At which share of Au replaced by Cu does the volume per atom of ScAu (CsCl type) reach 19.59 Å³, within 0.10 Å³? This is answered by calculations with PET-MAD-S 1.6 in UPET 0.3.1. The setting can take only the values 0, 25, 50, 75 and 100 %, and each run uses one of these.

We begin at 50 %, which yields 18.40 Å³. The value is too low. To learn which way it moves, a second run is made at 0 %, and the result is 19.55 Å³. The result lies within the tolerance of the target value, and the search stops after two runs.